Here the question is at what pressure the density of V3MoO8 (Cm) comes to 4.597 g/cm³ within 0.010 g/cm³, and it is answered by r2SCAN calculations run in the unnamed code. Only the settings 0, 3, 6, 9 and 12 GPa were accessible in the calculations.

A value of 4.564 g/cm³ is obtained in the first run, at 0 GPa.

Because pressure raises the density, a result that is too low points to 3 GPa as the next setting. That run gives 4.637 g/cm³.

The settings 0 GPa and 3 GPa are neighbours among those available, and the target of 4.597 g/cm³ lies between their results. Neither result is within the tolerance, however. The closer of the two is 0 GPa, with 4.564 g/cm³, and a straight line between the two results reaches 4.597 g/cm³ at about 1.4 GPa.